The search covers 12 crystals of space group P4/mmm, looking for a mean nearest-neighbour distance of 2.109 Å within 0.020 Å, and each candidate is calculated individually with revPBE in SIESTA.

The mean atomic mass, known beforehand for all candidates, is given in the table below.

| candidate | mean atomic mass (u) |
|---|---|
| ZrTaC2 | 74.0 |
| InSn | 116.8 |
| TiTaC2 | 63.2 |
| IrRu | 146.6 |
| Ti2SiPb3O9 | 59.3 |
| HfTaC2 | 95.9 |
| TaNbRu2 | 119.0 |
| NaInO | 51.3 |
| SrCaTi2O6 | 31.9 |
| TaNbC2 | 74.5 |
| ZrNiSi2 | 51.5 |
| CaTi2SnO6 | 35.1 |

Since earlier results for crystals of space group P4/mmm show that a higher mean atomic mass mostly comes with a larger mean nearest-neighbour distance, that relation is used to decide which candidate to try.

For the first candidate, TiTaC2, the calculated mean nearest-neighbour distance is 2.211 Å. That is too high, so the next candidate should have a mean atomic mass that is lower: ZrNiSi2, with 51.5 u. It gives 2.735 Å. The result for ZrNiSi2 moved away from the target, against the rule of thumb, so the mean atomic mass is evidently not all that matters. The search continues regardless. As the result lies above the target, the search continues with SrCaTi2O6, where the mean atomic mass is lower at 31.9 u, and obtains 2.123 Å. This crystal fits the requirement, so no further candidates need to be checked.